## Matching a target bulk modulus within a set of crystals of space group Cm that contain phosphorus

The goal is a bulk modulus of 51.78 GPa, within 3.00 GPa, among 11 crystals of space group Cm that contain phosphorus. The candidates are calculated one by one with MACE-MPA-0 in MACE.

From previous calculations we already know the formation energy of each candidate. These values are listed here.

```
candidate       formation energy (eV/atom)
YAl3P2N2                           −0.9593
In5Sb2P3                           −0.1624
Al8In2Sb2As3P5                     −0.4019
GaB5P6                             −0.2675
Al5SbAs5P                          −0.3568
AlIn2AsP2                          −0.3314
Ga2In4As5P                         −0.2715
Al2Ga4SbAs2P3                      −0.3863
Ga2In2Sb3P                         −0.1439
ScBP2                              −0.5466
Ta2Nb2AsP3                         −0.8356
```

To pick candidates, we rely on what earlier results for crystals of space group Cm that contain phosphorus show: those with a higher formation energy mostly have a lower bulk modulus.

Starting with Ga2In2Sb3P, the bulk modulus is 46.25 GPa. Because the result is too low, we choose In5Sb2P3 next, whose formation energy of −0.1624 eV/atom is lower. Its value is 52.95 GPa. This is the crystal we were looking for, so the search ends here, after two runs.